Which of these 15 crystals of space group C2/m has a density of 3.77 g/cm³, within 0.20 g/cm³? I calculate the density one candidate at a time, with rev-vdW-DF2 in VASP 6.6.1.

Known mean atomic mass for all candidates:

```
candidate    mean atomic mass (u)
MnPO3                          27
TaPt2Te6                      149
CdFeCl4                        52
TaPt2S6                        85
TaPt2Se6                      116
Nb2PdS6                        54
NiH12N6O4                      10
Zn3Bi2S2Cl8                    64
Pt2SnS6                        78
TiCrTe4                       102
Ta2PdSe6                      105
Sb2S3                          68
SiSeBr2                        67
AlP2N3                         22
Ga6Te7Se2                      98
```

Earlier results for crystals of space group C2/m show that those with a higher mean atomic mass mostly have a higher density. I use this to choose candidates. The first calculation, for Pt2SnS6, gives 6.22 g/cm³. The result is above the target, so the next pick has a lower mean atomic mass. That is MnPO3, with 27 u, and it gives 3.73 g/cm³. The search ends with MnPO3: 3.73 g/cm³.